We have 10 crystals of space group R-3m that contain chlorine. We want one with a formation energy of −1.2763 eV/atom, give or take 0.0400 eV/atom. Each candidate is calculated separately with r2SCAN in GPAW 26.7.0. We already know the mean nearest-neighbour distance for every candidate from earlier calculations. Here they are.

<table>
<tr><th>candidate</th><th>mean nearest-neighbour distance (Å)</th></tr>
<tr><td>Ba2NCl</td><td>2.936</td></tr>
<tr><td>Cs2BrCl</td><td>3.548</td></tr>
<tr><td>Ba2PCl</td><td>3.242</td></tr>
<tr><td>Cs2ClF</td><td>3.163</td></tr>
<tr><td>Li2HCl</td><td>2.320</td></tr>
<tr><td>RbICl2</td><td>2.816</td></tr>
<tr><td>CsICl2</td><td>2.839</td></tr>
<tr><td>CsNaCl2</td><td>3.037</td></tr>
<tr><td>Cu2H3ClO3</td><td>1.333</td></tr>
<tr><td>KICl2</td><td>2.785</td></tr>
</table>

We can use earlier results for crystals of space group R-3m that contain chlorine. In these, a larger mean nearest-neighbour distance usually comes with a lower formation energy. So the mean nearest-neighbour distance helps us choose. The first candidate is CsICl2. Its formation energy comes out as −1.3749 eV/atom. The target is higher than this. We move to a crystal with a smaller mean nearest-neighbour distance. That is KICl2, at 2.785 Å. The result is −1.2547 eV/atom. Here we have found the crystal we were looking for. No more candidates need checking.